In this exercise, the strain along [111] under uniaxial stress is varied until the mean nearest-neighbour distance of MgSe (rock salt) lies within 0.001 Å of 2.709 Å. The mean nearest-neighbour distance is calculated with PBEsol in Quantum ESPRESSO. Keep in mind that calculations are possible at -3, -2, -1 and 0 % only.

We start at −1 % and obtain 2.717 Å.

So far the result is too high, and it is known that stretching a crystal usually moves its atoms apart. The search therefore continues with −3 % and obtains 2.709 Å. With this, the result is within the tolerance and we stop after two runs.